Search over biaxial strain in the (001) plane for a set density in Cd2SeS (P4/mmm)

Calculations with PET-MAD-S 1.6, run in UPET 0.3.1, are used to find the biaxial strain in the (001) plane at which Cd2SeS (P4/mmm) has a density of 6.54 g/cm³ to within 0.01 g/cm³. Runs can be performed only at -1, 0, +1 and +2 %.

The first run, at 0 %, gives 6.46 g/cm³. Because stretching a crystal usually lowers its density, a value that is too low points towards -1 %. That setting yields 6.54 g/cm³. That meets the target of 6.54 g/cm³ within the tolerance, and the search stops after two runs.